The aim is to find the strain along [0001] under uniaxial stress at which the band gap of Ba3SrNb2O9 (P-3m1) reaches 3.022 eV, to within 0.006 eV. Calculations with AM05 in VASP are used for this. Each structure had first been relaxed with PBEsol. Calculations are restricted to -2, -1, 0, +1 and +2 %, with no values in between.

A first run at 0 % yields 2.994 eV. As the value is too low and the direction is not yet known, the next run is at +2 %. It yields 3.039 eV. A linear estimate from the last two runs puts the target near +1.2 %. The closest setting available, +1 %, gives 3.021 eV. That meets the target of 3.022 eV within the tolerance, and the search stops after three runs.

Table of runs, in order of execution:

\begin{tabular}{lr}
\hline
strain (\%) & band gap (eV) \\
\hline
0 & 2.994 \\
2 & 3.039 \\
1 & 3.021 \\
\hline
\end{tabular}